# Finding the thickness of a film with (10-10) faces at which GaAs (wurtzite) reaches a target ionisation energy

We wanted to find the thickness of a film with (10-10) faces at which the ionisation energy of GaAs (wurtzite) came to 5.20 eV, within 0.01 eV, and answered this with HSE06@PBE calculations in GPAW. The structures used here had first been relaxed with a different method, PBEsol. The available settings were 3.5, 6.9, 10.4 and 13.8 Å, and no calculations were made between or beyond them.

At 10.4 Å, the first calculation gave 5.23 eV.

The value was too high. Since one run could not tell us the direction, we tried 3.5 Å next and obtained 5.67 eV.

The direction had been wrong. A run at 13.8 Å, on the other side, gave 5.21 eV.

The result was close enough to 5.20 eV, within the tolerance, and the search stopped here.

Each of the runs above appears in the table below, listed in the order of calculation.

| thickness (Å) | ionisation energy (eV) |
|---|---|
| 10.4 | 5.23 |
| 3.5 | 5.67 |
| 13.8 | 5.21 |